Progress on screening crystals of space group P-43m by band gap

Among 8 crystals of space group P-43m, we are looking for a band gap of 1.247 eV, within 0.100 eV, calculating one candidate after another with BLYP in VASP. Here is the mean nearest-neighbour distance of every candidate, as found in earlier calculations.

| candidate | mean nearest-neighbour distance (Å) |
|---|---|
| CuBC4N4 | 1.29 |
| Y3ZnTlP4 | 2.68 |
| Ga4SbAs3 | 2.58 |
| Si7Sn | 2.45 |
| Al4SbAs3 | 2.56 |
| Be4Se3S | 2.21 |
| Be4SeS3 | 2.16 |
| Mg3BeTe4 | 2.66 |

For crystals of space group P-43m, past results suggest that a smaller band gap usually comes with a larger mean nearest-neighbour distance. We pick candidates with that in mind.

The search opens with Mg3BeTe4. Its band gap is 2.284 eV.

To bring the value down to the target, we chose a crystal with a larger mean nearest-neighbour distance, namely Y3ZnTlP4 at 2.68 Å. The result is 1.215 eV.

So this is the crystal we were looking for, and the search ends after two runs.